## Ba2VSbO6 (Fm-3m): finding the biaxial strain in the (001) plane that gives a chosen density

We seek the biaxial strain in the (001) plane at which the density of Ba2VSbO6 (Fm-3m) comes to 6.926 g/cm³, within 0.010 g/cm³. Each run is a calculation with PBEsol in VASP. Runs are possible at -1.2, 0, +1.2 and +2.4 % and at no other setting.

We begin at 0 %. The result is 6.829 g/cm³.

The current value is too low. Since stretching a crystal usually lowers its density, the setting should move accordingly. The next run uses -1.2 %. Its value is 6.927 g/cm³.

This meets the target of 6.926 g/cm³ within the tolerance. The search stops after two runs.

Interpolation puts the setting for exactly 6.926 g/cm³ at about -1.19 %.